## Searching crystals of space group P-6m2 for a target shear modulus

Which of 11 crystals of space group P-6m2 has a shear modulus of 118.70 GPa, to within 4.00 GPa? Calculations with PET-OMat-S in UPET, one candidate at a time, answer this. We already have the volumes per atom of all the candidates from earlier work:

```
candidate    volume per atom (Å³)
Cr6AlSiC4                   10.10
Ti6SeS5                     15.17
Li2TiZnO4                   10.80
Ti6CrAlC4                   12.42
Cu2TeSe                     18.97
Y2Sc2Si3                    25.49
Rb4CuPBr3                   42.12
Li6SeC                      13.38
Mn3Pt2Re3                   13.59
NbCrN2                       9.73
Mn2In2N3Cl3                 16.84
```

Among crystals of space group P-6m2, a larger volume per atom has mostly gone with a lower shear modulus in earlier results. We use this to choose the next candidate.

We start with Y2Sc2Si3, which gives 22.40 GPa.

Since the value is too low, a crystal with a smaller volume per atom comes next. That is NbCrN2, at 9.73 Å³, and it yields 165.20 GPa.

The linear estimate from the last two results is a volume per atom of about 14.86 Å³. The closest remaining candidate is Ti6SeS5, at 15.17 Å³, which gives 96.88 GPa.

The last two results, taken on a straight line, reach the target at a volume per atom of approximately 13.43 Å³. The candidate closest to this value is Li6SeC (13.38 Å³), for which the result is 17.94 GPa.

Contrary to the rule of thumb, Li6SeC takes us further from the target. The volume per atom evidently does not decide everything, and we carry on. Since the value is too low, a crystal with a smaller volume per atom comes next. That is Cr6AlSiC4, at 10.10 Å³, and it yields 117.18 GPa.

This crystal is the one sought, which ends the search after five runs.